Which of 12 crystals that contain gallium has a Young's modulus of 53.6 GPa, within 3.0 GPa? The Young's modulus is calculated with PET-OMAD-S in UPET 0.3.1, one candidate at a time. Earlier calculations provide the formation energy of all candidates. They are listed here.

\begin{tabular}{lrr}
\hline
candidate & structure & formation energy (eV/atom) \\
\hline
Ga2CdSnSb4 & Cm & -0.04 \\
Zr6Al5Ga & C2/m & -0.48 \\
Ti2GaCu & P4/mmm & -0.29 \\
AlGa2InP4 & P-42m & -0.38 \\
Al2Ga2InAs5 & Cm & -0.33 \\
YGaInN3 & Cm & -0.70 \\
ScAl2GaN4 & P3m1 & -1.28 \\
AlGaAg2Te4 & I-4 & -0.25 \\
Ga3InSb4 & R3m & -0.10 \\
Ga2InSb3 & P3m1 & -0.09 \\
La2ScGa9 & P-3m1 & -0.48 \\
Ga4SbAsP2 & I-42m & -0.27 \\
\hline
\end{tabular}

For crystals that contain gallium, earlier results link the formation energy to the Young's modulus: where the formation energy is higher, the Young's modulus is mostly lower. The choice of candidates follows this.

For AlGa2InP4, the first candidate, the Young's modulus comes out as 98.5 GPa. The target lies below this value, so Ga2CdSnSb4, at a higher formation energy of -0.04 eV/atom, is calculated next: 53.3 GPa. This is the crystal that was looked for, and the search ends.